Finding the biaxial strain in the (110) plane that gives Fe (I4/mmm) a target maximum atomic spin moment

This search aims to find the biaxial strain in the (110) plane at which Fe (I4/mmm) attains a maximum atomic spin moment of 1.415 μB, to within 0.010 μB, using PBE calculations in FLEUR. Only the settings -3.6, -2.4, -1.2 and 0 % were available for the calculations, and any answer must be drawn from them.

We begin at 0 %, which yields 1.550 μB. With the first run at a limit of the range and its value too high, the search could move in one direction only. It turned next to -1.2 %, and the result was 1.483 μB.

Following a linear estimate of about -2.4 % from the last two runs, we take the closest available setting, -2.4 %, which gives 1.412 μB. The result falls within the tolerance, which ends the search after three runs.